The target was a density of 7.297 g/cm³, within 0.050 g/cm³, for MgAg (CsCl type), to be reached by choosing the pressure. The calculations were done with SCAN in VASP. Runs were possible only at 0, 4, 8, 12 and 16 GPa.

The search began at 12 GPa, which gave 7.038 g/cm³.

At this point the result was too low. It is known that pressure raises the density, so the search moved to 16 GPa. This gave 7.263 g/cm³.

That value was close enough to 7.297 g/cm³, and the search stopped there, having taken two runs.